**Screening crystals that contain cadmium for a given minimum direct gap**

The aim is to find, among 16 crystals that contain cadmium, one with a minimum direct gap of 1.37 eV to within 0.10 eV. Each candidate is calculated in turn with GLLB-SC in GPAW 26.7.0. Structures used here come from earlier relaxations with PBEsol. The following table gives the known mean atomic mass for all candidates.

| candidate | structure | mean atomic mass (u) |
|---|---|---|
| CsCdF3 | cubic perovskite | 60.46 |
| MgCd3TeSe3 | P3m1 | 90.76 |
| MgCdTe2 | R3m | 97.98 |
| CdPb5Te6 | C2/m | 159.50 |
| Mg5Cd3Se8 | P222 | 68.16 |
| Mg3CdSeS3 | P3m1 | 45.06 |
| ZnCdTe2 | P-4m2 | 108.25 |
| Mg2Cd4SeS5 | P3m1 | 61.46 |
| CdPbS2 | Pmn2_1 | 95.93 |
| ZnCd5TeSe5 | Cm | 95.82 |
| CdGeO3 | R-3 | 46.61 |
| Cd6TeSeS4 | R3 | 84.11 |
| MgCd2HgTe4 | Cm | 120.01 |
| ZnCdSe2 | P3m1 | 83.93 |
| Be5CdSe6 | P3m1 | 52.61 |
| MgCdTe2 | P-4m2 | 97.98 |

The choice is guided by earlier results for crystals that contain cadmium: where the mean atomic mass is higher, the minimum direct gap is mostly smaller.

First, MgCd3TeSe3: the result is 1.60 eV.

This is too high, so the next candidate has a higher mean atomic mass: CdPbS2, with 95.93 u. It gives 2.30 eV.

The result for CdPbS2 moved away from the target, against the rule of thumb, so the mean atomic mass is not all that counts. The search continues. To bring the value down, the next candidate has a higher mean atomic mass. This is MgCd2HgTe4 at 120.01 u, giving 1.50 eV.

Since the value is above the target, we turn to CdPb5Te6, with a higher mean atomic mass of 159.50 u. It returns 1.33 eV.

With this, the crystal that was looked for is found.